## The lattice parameter a of Sb2Te3 (C2/m) as a function of pressure

The question is at which pressure the lattice parameter a of Sb2Te3 (C2/m) reaches 14.8472 Å, within 0.0200 Å. Calculations with LDA in CP2K answer it. Calculations are available only at 0, 1, 2 and 4 GPa, so the answer must be chosen from these settings.

In the first run, at 0 GPa, the value obtained is 15.1481 Å. It is known that pressure usually shortens the lattice parameters. The present value is too high, so the search moves to 1 GPa and obtains 15.0484 Å. Moving on in the same direction to 4 GPa gives 14.8380 Å, since the previous step had not gone far enough. With this result inside the tolerance, the search stops. Interpolation between the runs puts the exact value of 14.8472 Å at about 3.87 GPa.